Which of 13 crystals of three elements attains a band gap of 8.14 eV, within a tolerance of 0.30 eV? Candidates are calculated in turn, at the GLLB-SC level in GPAW. The geometries used here are those obtained from an earlier relaxation with PBEsol.

The table below gives the mean atomic mass of each candidate, which is known in advance.

```
candidate  structure  mean atomic mass (u)
K3IO           Pm-3m                    52
Si3GeO8           P3                    24
Ge5SnTe6          Pm                   104
Ti2N2O        Cmc2_1                    28
HgPbO2          R-3m                   110
RbInTe2       I4/mcm                   114
TlPF6           R-3m                    44
ZrGeO4          Cmmm                    38
Ga3AlAs4        Pmm2                    67
Si4GeC5          I-4                    25
In2AsP         F-43m                    84
Ga3InO6           Cm                    42
Cu3AgO2         Cmce                    55
```

In earlier results for crystals of three elements, the mean atomic masses and band gaps have mostly moved in opposite directions, a higher mean atomic mass usually meaning a smaller band gap. The selection follows this pattern.

We begin with HgPbO2, which gives 2.32 eV. The next candidate, Ga3InO6, has a lower mean atomic mass, namely 42 u, since the last result was too low. Its value is 3.57 eV. Being too low, the result points towards a lower mean atomic mass. The choice falls on Si3GeO8 (24 u), which gives 8.23 eV. This crystal therefore meets the requirement, and the search is complete.